Tuning the lattice parameter c of CdTiO3 (R-3) by pressure

Using r2SCAN in VASP, we look for the pressure at which the lattice parameter c of CdTiO3 (R-3) comes to 14.65 Å, with a tolerance of 0.02 Å. The calculations are possible at 0, 2, 4, 6 and 8 GPa and at no other setting.

At 0 GPa, our first run yields 14.92 Å. So far the result is too high. We know that pressure usually shortens the lattice parameters. This points to 4 GPa, which yields 14.74 Å. A straight line through the last two runs reaches the target at about 6.0 GPa. The nearest available setting is 6 GPa, which gives 14.66 Å. We reach the target at 6 GPa, with a result of 14.66 Å, after three runs.